The aim is to find, among 15 crystals of three elements, one with a Debye temperature of 464.5 K (tolerance 10.0 K). Each candidate is calculated in turn with MACE-MPA-0 in MACE. Each candidate with its known mean atomic mass:

```
candidate  structure  mean atomic mass (u)
CdGeN2         I-42d                  53.3
MgTl2N2         R-3m                  92.2
ZrHf5N6       P4/mmm                  89.0
MnSnO3           R3c                  44.3
NiRuGe2         P2_1                  76.3
NbWMo2        P4/mmm                 117.2
ScNbO4          C2/c                  33.6
WGeC2          P-4m2                  70.1
Ga5SbP4          I-4                  59.4
TiNb2N3       I4/mmm                  45.9
MgZn6O7         Imm2                  37.8
Pd6SiGe2          P3                  90.2
MgGeN2          P3m1                  31.2
Ga5Sb3N2          C2                  74.2
In2SbP          P3m1                  95.6
```

Earlier results for crystals of three elements show that those with a higher mean atomic mass mostly have a lower Debye temperature, which guides the choice.

1. First up is MgZn6O7: 418.5 K.
2. Below the target, hence MgGeN2 next, whose mean atomic mass of 31.2 u is lower. Result: 577.1 K.
3. A linear estimate from the last two results points to a mean atomic mass near 35.9 u, so we take ScNbO4 (33.6 u), the nearest remaining, and get 466.6 K.

The target, 464.5 K, is met within tolerance, so the search ends with this crystal after three runs.